Searching point defects in crystals that contain molybdenum for a chosen change in volume per atom

In this example, the question is which of 13 point defects in crystals that contain molybdenum has a change in volume per atom of 2.842 %, within 0.200 %. We calculate the change in volume per atom for one candidate at a time, using MACE-MPA-0+D3(BJ) in MACE 0.3.16. Before we start, let's look at the distance to the site's neighbours of each candidate, as found in earlier calculations.

```
candidate   crystal structure                                                                defect  mean distance to neighbours (Å)
W3MoSe7S                 P3m1                                            Br-doped, cell of 48 atoms                             2.63
WMo2Si6                  C222                                                              4.17% Al                             2.62
WMoSe4                   Pmma                                             P-doped, cell of 24 atoms                             2.41
MoSeS                     R3m                                                              8.33% Sb                             2.74
WMo3Se3S5                  Pm                                            As-doped, cell of 24 atoms                             2.54
W2Mo2Se3S5                 Cm                                            In-doped, cell of 24 atoms                             2.60
Mo2TeSeS2                P3m1    Ta-doped, −3% biaxial strain in the (0001) plane, cell of 24 atoms                             2.41
WMoTeS3                  P3m1  Nb-doped, −1.5% biaxial strain in the (0001) plane, cell of 24 atoms                             2.60
WMoSe3S                  P3m1                                                                25% Bi                             2.82
W2Mo2SeS7                P3m1                                            Br-doped, cell of 48 atoms                             2.62
MoSe2                P6_3/mmc                                                               12.5% V                             2.49
WMoSe2S2                 P3m1                                            Re-doped, cell of 24 atoms                             2.45
MoTeS                   P-3m1   P-doped, −0.8% biaxial strain in the (0001) plane, cell of 24 atoms                             2.40
```

Among point defects in crystals that contain molybdenum, those with a larger distance to the site's neighbours have mostly shown a larger change in volume per atom in earlier results. That rule guides the choice here.

Starting with Re-doped WMoSe2S2, the calculation yields 0.592 %.

This is too low, so a crystal with a larger distance to the site's neighbours is taken next: Br-doped W3MoSe7S, with 2.63 Å. It gives 1.153 %.

That falls short, so the next candidate is WMoSe3S with 25% Bi, with a larger distance to the site's neighbours of 2.82 Å. Its result is 3.002 %.

That value is close enough to the target of 2.842 %, and this crystal is the one the search was after. It took three runs.